The target is a density of states near the Fermi level of 0.20 states/eV per atom, with a tolerance of 0.01 states/eV per atom, and the candidates are 12 crystals that contain bismuth. Their density of states near the Fermi level is calculated individually with r2SCAN+D3(BJ) in VASP 6.6.1. The geometries on which these values rest were obtained by relaxation with PBE. For all candidates the mean atomic mass is available in advance. It is listed below.

| candidate | mean atomic mass (u) |
|---|---|
| BaCaBi2Sb2 (Cm) | 140 |
| BaLaBi2Sb2 (Cm) | 156 |
| InBi (P4/nmm) | 162 |
| BaMgBi2Sb2 (Cm) | 137 |
| Ca2CuBiO4 (P4/mmm) | 52 |
| SnBi4 (I4/mmm) | 191 |
| Mg3BiAs (Cmme) | 71 |
| GeBi4 (I4/mmm) | 182 |
| BaSrBi2Sb2 (Cm) | 148 |
| Ba4BiSb (I4mm) | 147 |
| Bi4P (I4/mmm) | 173 |
| LaBi (rock salt) | 174 |

For crystals that contain bismuth, previous calculations indicate that the density of states near the Fermi level is mostly higher where the mean atomic mass is higher. The candidates are selected on this basis.

The first candidate is Bi4P, whose density of states near the Fermi level comes out as 0.56 states/eV per atom. The value lies above the target. Choosing a lower mean atomic mass, the next candidate is Mg3BiAs at 71 u, giving 0.23 states/eV per atom. A linear estimate from the last two results puts the target near a mean atomic mass of 62 u. The closest remaining candidate is Ca2CuBiO4, with 52 u, which yields 0.20 states/eV per atom. This is the crystal that was looked for, and the search stops here.